**Selecting a crystal from crystals of four elements by its maximum zone-centre phonon frequency without LO shift**

I search 13 crystals of four elements for a maximum zone-centre phonon frequency without LO shift of 235.22 cm⁻¹, within 30.00 cm⁻¹, calculating each candidate in turn with PET-OMat-S in UPET. I list below the known volume per atom of the candidates, as obtained in earlier calculations.

\begin{tabular}{lrr}
\hline
candidate & structure & volume per atom (Å³) \\
\hline
TiWSiC & R3m & 13.12 \\
Ti6FeTeS & P-6 & 15.96 \\
Hf2MoCN2 & Imm2 & 11.43 \\
SrZrPd2As2 & R3m & 22.52 \\
LaSmSb2Te2 & P4mm & 30.43 \\
RbKCd2F6 & Fm-3m & 18.05 \\
Cd2Pb2Te3Se & P3m1 & 40.13 \\
Al4Ga3As2N5 & R3m & 14.07 \\
NaCu3Ru2S6 & C2/m & 19.89 \\
NbIr2MoO8 & Pm & 11.58 \\
LaFe2SbO6 & R3 & 12.75 \\
TiNiSiGe & Pm & 14.44 \\
AlBSbN & Pmm2 & 15.05 \\
\hline
\end{tabular}

Earlier results for crystals of four elements show that those with a larger volume per atom mostly have a smaller value of maximum zone-centre phonon frequency without LO shift. I use this to choose the next candidate.

1. The first candidate is NaCu3Ru2S6, with a maximum zone-centre phonon frequency without LO shift of 425.31 cm⁻¹.
2. Too high, so I move to a larger volume per atom and pick SrZrPd2As2 (22.52 Å³). The result is 225.81 cm⁻¹.

With this crystal the search is complete after two runs.